# Finding a crystal with a chosen volume per atom among crystals that contain calcium

Calculations with SevenNet-0 in SevenNet are used to find which of 10 crystals that contain calcium reaches a volume per atom of 22.56 Å³, within 0.30 Å³. We go through the candidates one by one. The table below gives the mean atomic mass of each candidate, which is known in advance.

<table>
<tr><th>candidate</th><th>structure</th><th>mean atomic mass (u)</th></tr>
<tr><td>Ca2MgSbN</td><td>P4/mmm</td><td>48.05</td></tr>
<tr><td>CaMgSnO4</td><td>I4mm</td><td>35.30</td></tr>
<tr><td>Ca2CoReO6</td><td>I4/m</td><td>42.13</td></tr>
<tr><td>CaAgAs</td><td>P6_3/mmc</td><td>74.29</td></tr>
<tr><td>Ca2HfRuO6</td><td>P4/mmm</td><td>45.57</td></tr>
<tr><td>CaPt5</td><td>P6/mmm</td><td>169.25</td></tr>
<tr><td>Ca2ZnCdO4</td><td>P4/mmm</td><td>40.24</td></tr>
<tr><td>Ca6ZrO8</td><td>Fm-3m</td><td>30.65</td></tr>
<tr><td>CaCO3</td><td>R-3c</td><td>20.02</td></tr>
<tr><td>Ca3CdCu2O6</td><td>P2/m</td><td>37.98</td></tr>
</table>

Earlier results for crystals that contain calcium show that those with a higher mean atomic mass mostly have a larger volume per atom. We use this to guide the choice. We begin with CaCO3. Its volume per atom comes out as 12.69 Å³. The result falls short of the target. So we look for a higher mean atomic mass and take CaAgAs, with 74.29 u. Its result is 22.62 Å³. The result lies within the tolerance, so we have found the crystal we wanted after two runs.